# Which pressure gives ZrWMo2N4 (P2/m) the wanted lattice parameter b

The target is a lattice parameter b of 2.8938 Å for ZrWMo2N4 (P2/m), within 0.0009 Å, and the setting to find is the pressure. The runs used PBEsol in VASP 6.6.1. Settings other than 0, 1.5, 3 and 4.5 GPa cannot be run.

The first run, at 3 GPa, gives 2.8860 Å. The value so far is too low. Since pressure usually shortens the lattice parameters, the next run was 0 GPa, which gave 2.8954 Å.

With the target between the results at 0 GPa and 3 GPa, the next setting is 1.5 GPa, giving 2.8908 Å. No setting reaches the target of 2.8938 Å within the tolerance. The target lies between the results for 0 GPa and 1.5 GPa, which are neighbouring settings, but neither result is close enough. The closest is 0 GPa, at 2.8954 Å. A straight line between the two results reaches 2.8938 Å at about 0.5 GPa.